Here the question is which of 11 crystals of three elements reaches a bulk modulus of 40.2 GPa within 6.0 GPa, answered by calculating one candidate at a time with PBE in the unnamed plane-wave code. From earlier calculations, the volume per atom is already known for every candidate. These values are collected below.

```
candidate                  volume per atom (Å³)
BaSnO3 (cubic perovskite)                  14.6
CsSnI3 (cubic perovskite)                  49.3
BaZrO3 (cubic perovskite)                  15.1
SrVO3 (cubic perovskite)                   11.5
CuInS2 (chalcopyrite)                      21.8
MgAl2O4 (spinel)                            9.7
LaAlO3 (cubic perovskite)                  11.1
ZnSnP2 (I-42d)                             23.2
In3SbTe2 (Immm)                            30.2
HfSiO4 (I4_1/amd)                          11.1
LiGeN (P6_3mc)                             12.4
```

Among crystals of three elements, a larger volume per atom has mostly gone with a lower bulk modulus in earlier results, and the choice of candidates follows this trend. For CuInS2, the first candidate, the result is 64.7 GPa. Too high. A crystal with a larger volume per atom is chosen, ZnSnP2 (23.2 Å³), and gives 65.1 GPa. Contrary to the rule of thumb, the value for ZnSnP2 lies further from the target, which indicates that the volume per atom alone does not decide the outcome. As the value is above the target, In3SbTe2 is chosen next for its larger volume per atom of 30.2 Å³, and it gives 43.0 GPa. Hence this crystal is the one being looked for, and no further candidates need to be examined.